Finding a target maximum atomic spin moment among crystals that contain manganese

We search 9 crystals that contain manganese for a maximum atomic spin moment of 0.902 μB, within 0.070 μB, calculating one candidate at a time with TM in VASP 6.6.1. Previous calculations supply the density of states near the Fermi level for all candidates, which the table shows.

```
candidate           DOS within 0.2 eV of the Fermi level (states/eV per atom)
MnCo2Si (Heusler)                                                       0.312
MnTe (zinc blende)                                                      0.351
MnCd2 (P4/mmm)                                                          0.591
MnAlNi2 (Heusler)                                                       0.682
MnZn2 (P4/mmm)                                                          0.671
MnAlCu2 (Heusler)                                                       0.324
MnSn2 (P4/mmm)                                                          0.625
MnAl (CsCl type)                                                        0.976
MnFe (R-3m)                                                             1.142
```

For crystals that contain manganese, earlier results link a higher density of states near the Fermi level to a smaller maximum atomic spin moment in most cases. We let this steer the search. We start with MnSn2, whose maximum atomic spin moment comes out at 3.044 μB. That is too high, so we turn to a crystal with a higher density of states near the Fermi level: MnFe, with 1.142 states/eV per atom. It gives 0.900 μB. This crystal meets the requirement, and we end the search.